A mean nearest-neighbour distance to order: choosing from crystals that contain titanium

Among 10 crystals that contain titanium, I looked for a mean nearest-neighbour distance of 2.06 Å to within 0.02 Å, calculating one candidate at a time with PBE in CP2K.

Each candidate's mean atomic mass was available before the search:

```
candidate	structure	mean atomic mass (u)
Ti2NiMo3	Cm	73.7
TiMoC	P3m1	51.9
Zr3TiO8	I-42m	37.5
ZrTiPb2O6	Imm2	64.9
Ti2MoSiC2	P-6m2	40.6
Hf2TiTaNbC5	Imm2	73.9
TiMoN2	P-6m2	43.0
Ti3Cr2N5	C2/m	31.8
TiGaO3	cubic perovskite	33.1
SrTiSi2	Pmc2_1	47.9
```

To pick the next candidate, I leaned on a pattern seen in earlier results for crystals that contain titanium: where the mean atomic mass is higher, the mean nearest-neighbour distance is mostly larger as well.

I began with Hf2TiTaNbC5 and got 2.23 Å.

That is too high, so next comes a crystal with a lower mean atomic mass: ZrTiPb2O6, with 64.9 u. It gives 2.05 Å.

This is the crystal I was looking for, and the search ends after two runs.